# Searching among crystals that contain sulfur for a given band gap

There are 8 crystals that contain sulfur to choose from. We want one whose band gap is 4.61 eV, within 0.04 eV, and we calculate one candidate at a time with r2SCAN50 in VASP. Before these calculations, each structure had been relaxed with PBEsol. The mean atomic mass of every candidate is known beforehand and is shown below.

| candidate | mean atomic mass (u) |
|---|---|
| AlS (Pnnm) | 30 |
| AlIn3S4 (Pm) | 62 |
| InS (Pnnm) | 73 |
| ZnAg2SnS4 (Aem2) | 66 |
| ZnAg2SnS4 (Ama2) | 66 |
| Al3InS4 (Pm) | 41 |
| ZnAg2SnS4 (I-42m) | 66 |
| ZnAg2SnS4 (I-4) | 66 |

Among crystals that contain sulfur, a higher mean atomic mass has mostly gone with a smaller band gap in earlier results. This helps us decide which candidate to try.

We start the search with ZnAg2SnS4 (Aem2) and obtain 3.84 eV. The value is below the target. We therefore choose Al3InS4, which has a lower mean atomic mass of 41 u, and obtain 4.75 eV. We are above the target, so the next crystal should have a higher mean atomic mass. AlIn3S4 fits, with 62 u, and gives 4.24 eV. No crystal turned up this time. Taken together, the results and the search rule point to a mean atomic mass between 41 u and 62 u. Yet every candidate still untried lies outside that interval. So the search closes here, and the best result remains that of Al3InS4, with 4.75 eV.